The biaxial strain in the (0001) plane is sought at which the volume per atom of W3MoSe5S3 (P3m1) comes to 17.806 Å³, within 0.050 Å³. The volume per atom is calculated with PBE+D3(BJ) in VASP. Runs can be made only at -3.6, -2.4, -1.2 and 0 %.

Starting at 0 %: 18.880 Å³. It is known that stretching a crystal usually gives it more volume. With the value too high, the search moves to −1.2 %, which gives 18.509 Å³.

The linear estimate is about −3.5 %, and the nearest setting available is −3.6 %. It gives 17.780 Å³. This is within the tolerance, and the search ends.